## A target electron affinity among films that contain gallium

We search 9 films that contain gallium for an electron affinity of 4.551 eV, within 0.030 eV, calculating one candidate after another with r2SCAN+D4 in VASP. Before these calculations, the structures had been relaxed with PBEsol.

We already have the band gap for all candidates from earlier calculations. Here they are.

| candidate | crystal structure | film | band gap (eV) |
|---|---|---|---|
| GaInN2(11-20) | P3m1 | 10.1 Å | 1.05 |
| LiGaO2(11-20) | R-3m | 8.7 Å | 3.17 |
| Ga3As2N(100) | Imm2 | 7.5 Å | 1.65 |
| GaN(10-10) | wurtzite | 5.5 Å | 2.26 |
| AlGa4Sb5(11-20) | R3m | 8.7 Å | 0.79 |
| Al2GaInN4(010) | Cm | 8.1 Å | 1.84 |
| GaIn2SbAs2(11-20) | P3m1 | 6.5 Å | 0.48 |
| GaIn2Sb3(100) | I-4m2 | 9.0 Å | 0.73 |
| GaInSb2(100) | Pmn2_1 | 8.9 Å | 1.20 |

In earlier results for films that contain gallium, the electron affinity was mostly smaller where the band gap was larger. This tells us which candidate to try next. Starting with GaIn2Sb3(100), we get 3.985 eV. Below the target, so a smaller band gap is next: GaIn2SbAs2(11-20) with 0.48 eV. Result: 4.532 eV. That is close enough to 4.551 eV. This crystal is the answer, and the search took two runs.